A beginner's guide to choosing among crystals of the Cu3Au type by elastic constant C11

Our question: among 11 crystals of the Cu3Au type, which one has an elastic constant C11 of 136 GPa, to within 10 GPa? Each candidate is calculated separately with MACE-MPA-0 in MACE.

Before we start, it helps to look at the mean nearest-neighbour distance of each candidate, which is known from earlier calculations.

```
candidate	mean nearest-neighbour distance (Å)
TaRu3	2.7706
NbRu3	2.7725
LaGa3	3.1605
Zr3Al	3.0964
MgIn3	3.2880
Ti3Zn	2.8377
VPt3	2.7748
VRu3	2.6920
Co3Ru	2.5506
Ag3Ru	2.8907
TiAl3	2.8002
```

When we look at earlier results for crystals of the Cu3Au type, a larger mean nearest-neighbour distance tends to go with a lower elastic constant C11. That gives us a sensible way to choose. The first candidate is TiAl3, and its elastic constant C11 comes out as 178 GPa. We are above the target, so we go to Ag3Ru, whose mean nearest-neighbour distance of 2.8907 Å is larger. This gives 132 GPa. This is within the tolerance of the target, so this crystal is the one we were looking for.